Which of 12 crystals of space group P-43m that contain arsenic has a band gap of 0.47 eV, within 0.03 eV? The band gap is calculated with PBE in VASP for one candidate at a time. From earlier calculations, the volumes per atom of the candidates are as follows.

\begin{tabular}{lr}
\hline
candidate & volume per atom (Å³) \\
\hline
Ti3As4 & 25.2 \\
GaIn3As4 & 28.1 \\
Ga3BAs4 & 21.0 \\
Ga3InAs4 & 25.2 \\
Ga4AsP3 & 21.5 \\
Al3BAs4 & 21.0 \\
Ga4SbAs3 & 25.3 \\
In4Sb3As & 34.7 \\
In4SbAs3 & 31.3 \\
GaB3As4 & 16.2 \\
Ga3AlAs4 & 23.7 \\
Ga4As3P & 23.0 \\
\hline
\end{tabular}

Earlier results for crystals of space group P-43m that contain arsenic show that those with a larger volume per atom mostly have a smaller band gap. This relation guides the choice among the candidates. The search starts with Ga4AsP3, which gives 1.16 eV. Since the value is too high, In4SbAs3 is chosen next for its larger volume per atom of 31.3 Å³. It yields 0.00 eV. The last two results, joined by a straight line, point to a volume per atom of about 27.3 Å³. The next candidate is GaIn3As4, whose volume per atom of 28.1 Å³ comes closest, and it gives 0.00 eV. Too low a result calls for a smaller volume per atom. The choice falls on Ga4As3P, whose volume per atom is 23.0 Å³, and it gives 0.49 eV. The value matches 0.47 eV within the tolerance, so this is the crystal sought.